The task: find the biaxial strain in the (001) plane at which CuSe (Cmcm) has a density of 6.17 g/cm³, to within 0.01 g/cm³. We compute with PBEsol in Quantum ESPRESSO. Only -1.6, -0.8, 0, +0.8 and +1.6 % are available as settings for the runs.

We start at 0 % and obtain 6.24 g/cm³. The current result is too high. We use the fact that stretching a crystal usually lowers its density and choose +0.8 % as the next setting. This run gives 6.17 g/cm³. That is close enough to the target 6.17 g/cm³, and the search ends. It takes two runs in total.